**Finding the pressure that gives NaZnHCl2 (Pmmm) a target minimum direct gap**

Runs with PBE in Quantum ESPRESSO are used to find the pressure at which the minimum direct gap of NaZnHCl2 (Pmmm) equals 3.447 eV within 0.010 eV. Calculations are available only at the following settings: 0, 5, 10, 15 and 20 GPa.

Starting at 10 GPa, the run gives 3.498 eV.

The result exceeds the target. A second run at 5 GPa, needed to find the direction, yields 3.441 eV.

The result is close enough to the target of 3.447 eV, and the search stops here.